### Tuning Nb3CS2 (P-3m1) to a wanted volume per atom by varying the pressure

We want the pressure at which Nb3CS2 (P-3m1) has a volume per atom of 13.85 Å³, give or take 0.04 Å³. The runs below use PET-OMat-S in UPET. You can't pick an arbitrary value here. Runs are possible only at 0, 3, 6, 9 and 12 GPa.

Starting at 0 GPa, the run gives 14.75 Å³. At this point the result is too high. The physics helps here: pressure lowers the volume per atom. So 3 GPa is the sensible next step, and it returns 14.50 Å³. Drawing a straight line through the last two points puts the target near 10.8 GPa. The closest setting I can use is 12 GPa, and it gives 13.87 Å³. That meets the target within the tolerance, and the search ends here.